Which of 12 crystals of space group P2/m has a density of 5.263 g/cm³, within 0.100 g/cm³? To answer this, we calculated the density of the candidates one at a time, with r2SCAN+D3(BJ) in VASP 6.6.1. We started from the known mean atomic mass of all candidates, given in the table below.

```
candidate    mean atomic mass (u)
HfPtTe4                     147.3
GeSnSe4                      84.5
TaPt2SnSe8                  110.1
TaReMo2S8                    68.0
NbAlAs2Cl2                   56.8
NbTeS                        84.2
Mo2Se3S                      76.8
TaMoSe2S2                    83.2
ZrHfTaNbSe8                  97.9
Zr2HfTiSe8                   86.7
GaCuBr4                      75.5
ZrTaS4                       66.7
```

Within crystals of space group P2/m, earlier results show the mean atomic mass and the density rising together for the most part, with a higher mean atomic mass mostly meaning a higher density, and this informed the order of the search. A first calculation, for ZrHfTaNbSe8, yielded a density of 6.939 g/cm³. With the value above the target, we moved to TaReMo2S8, whose mean atomic mass of 68.0 u is lower, and found 6.237 g/cm³. That was higher than wanted, so the search continued with NbAlAs2Cl2, which has a lower mean atomic mass at 56.8 u. Its result was 4.549 g/cm³. Following a straight line through the previous two results, we looked for a mean atomic mass near 61.5 u. The best match left was ZrTaS4, with 66.7 u, and it gave 5.323 g/cm³. The search therefore stopped with this crystal as the one being looked for.